### Locating a target minimum direct gap among crystals that contain gallium

Among 11 crystals that contain gallium, one with a minimum direct gap of 0.87 eV, within 0.08 eV, is sought. The minimum direct gap is calculated for one candidate after another with LAK in VASP 6.6.1. Structures relaxed previously with PBEsol were used for these calculations.

The table below gives the mean atomic mass, which is known beforehand for each candidate.

```
candidate	structure	mean atomic mass (u)
GaInN2	P3m1	53
Al2Ga3InN6	R3	38
ScGaInN3	P3m1	45
Al3GaIn2N6	Cm	39
AlGaIn2SbAs3	Pmm2	84
GaTlTe2	I4/mcm	132
YGa5N6	P2/m	43
AlGaIn6N8	P3m1	56
ScAl4GaN6	Cm	26
GaInAs2	Pmn2_1	84
GaInCu2Se4	I-4	78
```

The choice is guided by earlier results for crystals that contain gallium, in which those with a higher mean atomic mass mostly have a smaller minimum direct gap.

Al2Ga3InN6 is calculated first and yields 2.86 eV.

The result exceeds the target, and a candidate with a higher mean atomic mass is therefore chosen, namely AlGaIn2SbAs3 (84 u). It yields 0.98 eV.

Since the target has been exceeded, GaTlTe2 is chosen for its higher mean atomic mass of 132 u, and it gives 0.79 eV.

This crystal matches the target of 0.87 eV, and the search is stopped.